The task is to find the share of P replaced by As at which LaP (rock salt) has a density of 5.919 g/cm³, to within 0.050 g/cm³. The calculations use LDA in Quantum ESPRESSO 7.5. Keep in mind that runs are possible only at 0, 25, 50, 75 and 100 %.

The first run, at 100 %, gives 6.359 g/cm³. With the first run at one end of the range giving too high a value, the search can only continue toward the other end. The next step is 75 %, which yields 6.127 g/cm³.

The linear estimate from the two latest results is about 53 %. The closest setting to that is 50 %, which gives 5.887 g/cm³. This is close enough to 5.919 g/cm³, so the search is complete after three runs.